### Search for a target formation energy among crystals that contain aluminium

The aim is to find, among 11 crystals that contain aluminium, one with a formation energy of -0.492 eV/atom to within 0.060 eV/atom. Candidates are calculated one after another using RPBE in GPAW. The following table lists the mean nearest-neighbour distance of each candidate, known from earlier calculations.

```
candidate              mean nearest-neighbour distance (Å)
AlIn3O6 (R3)                                          2.04
AlGaIn2O6 (P-6m2)                                     2.01
YAlO3 (R-3c)                                          1.99
Al5InSb6 (P3m1)                                       2.72
ScAlGaBP4 (Pm)                                        2.23
HfAl3 (I4/mmm)                                        2.81
AlGa2BP4 (Pm)                                         2.21
LuAlGaN3 (Imm2)                                       2.12
AlCuIr (half-Heusler)                                 2.49
Al2Pt (antifluorite)                                  2.59
GaAlP2 (P3m1)                                         2.41
```

Earlier results for crystals that contain aluminium show that those with a larger mean nearest-neighbour distance mostly have a higher formation energy, and this guides the choice.

Calculation begins with AlIn3O6, which gives -1.679 eV/atom.

This is too low, so a crystal with a larger mean nearest-neighbour distance comes next: GaAlP2, whose mean nearest-neighbour distance is 2.41 Å. It gives -0.515 eV/atom.

That crystal meets the target of -0.492 eV/atom, and the search stops here.